At which pressure does the change in volume per atom of MgZn2O3 (P-3m1) come to -4.420 %, within 0.200 %? We answer this with calculations using PET-MAD-S 1.6 in UPET 0.3.1. The setup permits runs at 3, 6, 9 and 12 GPa. No intermediate or further settings enter the calculation.

Starting at 3 GPa, we find -1.638 %. The value from the first run is too high. That run used an extreme setting, so the search moves to the one side left open and tries 6 GPa. The result is -3.145 %. A straight line through the two latest runs points to about 8.5 GPa. The closest available setting, 9 GPa, returns -4.553 %. That meets the tolerance, so no further run is needed.

The table below lists all runs described above, in the order in which we make them.

| pressure (GPa) | change in volume (%) |
|---|---|
| 3 | -1.638 |
| 6 | -3.145 |
| 9 | -4.553 |